I went looking among 11 films with (11-20) faces for one with a surface energy of 0.454 J/m² (tolerance 0.090 J/m²), running UPET with PET-OMAD-S on one candidate after another. From earlier calculations, the mean nearest-neighbour distance of each candidate is already known:

```
candidate        crystal structure    film  mean nearest-neighbour distance (Å)
GeTe(11-20)                    R3m   6.2 Å                                 2.69
ScTiCN(11-20)                  R3m   4.7 Å                                 2.05
HfMoN2(11-20)                P-6m2   4.4 Å                                 2.08
Pb2TeS(11-20)                 R-3m   4.4 Å                                 2.79
ScGaN2(11-20)                 R-3m   7.7 Å                                 2.06
Si5Ge4C(11-20)                 R3m   5.6 Å                                 2.25
CaGe2(11-20)             CdI2 type  14.2 Å                                 2.68
Y2ScInN4(11-20)               R-3m   5.0 Å                                 2.18
AlTlAsP(11-20)                P3m1   8.2 Å                                 2.44
AlB2AsP2(11-20)               P3m1   7.0 Å                                 2.01
Ti2TaW3(11-20)                P3m1   4.5 Å                                 2.55
```

For films with (11-20) faces, previous results suggest that a larger mean nearest-neighbour distance tends to mean a lower surface energy, and I picked candidates accordingly.

I began with Y2ScInN4(11-20) and found a surface energy of 2.343 J/m². The result exceeded the target, and a candidate with a larger mean nearest-neighbour distance was chosen, GeTe(11-20) at 2.69 Å. This gave 0.513 J/m². So this is the crystal I was looking for, and I stopped after two runs.